Our question is at what pressure the mean nearest-neighbour distance of SiGe (zinc blende) reaches 2.3369 Å, allowing a tolerance of 0.0030 Å. To answer it, we run calculations with PBEsol+D3(BJ) in the unnamed code. Only 0, 2, 4 and 6 GPa are available as settings for the runs, and any answer must be chosen from among them.

A first run at 0 GPa gives us 2.3799 Å. Because the current value is too high, we need to push it the other way. Here a basic physical fact helps: pressure usually brings the atoms closer together. Following it, we choose 4 GPa and obtain 2.3462 Å. Using a straight line through the last two points, we estimate that the target lies at about 5.1 GPa. The run at 6 GPa, the nearest available setting, yields 2.3316 Å. No setting hits the target 2.3369 Å within the tolerance. It lies between the results for 4 GPa and 6 GPa, two neighbouring settings, and 6 GPa is the nearer of them, with 2.3316 Å. A straight line between those two results would meet the target at about 5.3 GPa.